**Determination of the pressure that sets the minimum direct gap of AlN (wurtzite)**

This section determines the pressure for which AlN (wurtzite) has a minimum direct gap of 4.462 eV, with a tolerance of 0.020 eV. The calculations were done with FLEUR at the PBEsol level. Permitted settings for the runs: 0, 2.5, 5 and 10 GPa.

At 0 GPa, the calculated value is 4.094 eV.

Starting from an end setting gave a result that is too low. The search therefore proceeds in the one direction left open, to 2.5 GPa, where the result is 4.195 eV.

A linear estimate from the last two points puts the target near 9.1 GPa. The run at 10 GPa, the closest available setting, gives 4.471 eV.

The deviation from the target is within the tolerance, which ends the search.

The following table lists all runs in chronological order.

| pressure (GPa) | minimum direct gap (eV) |
|---|---|
| 0 | 4.094 |
| 2.5 | 4.195 |
| 10 | 4.471 |